Which of 9 crystals that contain bromine has an elastic constant C13 of 11.37 GPa, within 0.70 GPa? The elastic constant C13 is calculated with PBE+D3(BJ) in GPAW, one candidate at a time.

Previous calculations provide the following formation energy for the candidates.

| candidate | structure | formation energy (eV/atom) |
|---|---|---|
| Mg2AsBr | R3m | -0.75 |
| CuBr | wurtzite | -0.32 |
| Mg2PBr | R3m | -0.80 |
| TiPBr | P3m1 | -0.90 |
| ZnGeBr6 | R3 | -0.82 |
| CdHgI2Br2 | P-4m2 | -0.76 |
| ZrAsBr | P3m1 | -1.02 |
| TiPbBr6 | R3 | -1.29 |
| MoAsBr | R3m | -0.26 |

Among crystals that contain bromine, a higher formation energy has mostly gone with a higher elastic constant C13 in earlier results. The search uses this as a guide. Run 1: Mg2AsBr, with an elastic constant C13 of 14.58 GPa. Too high. A crystal with a lower formation energy is chosen, ZnGeBr6 (-0.82 eV/atom), and gives 4.14 GPa. By a linear estimate, the target corresponds to a formation energy of about -0.77 eV/atom. Among the remaining crystals, CdHgI2Br2 at -0.76 eV/atom is closest. It gives 11.56 GPa. With this result inside the tolerance, the crystal is identified and the search is complete after three runs.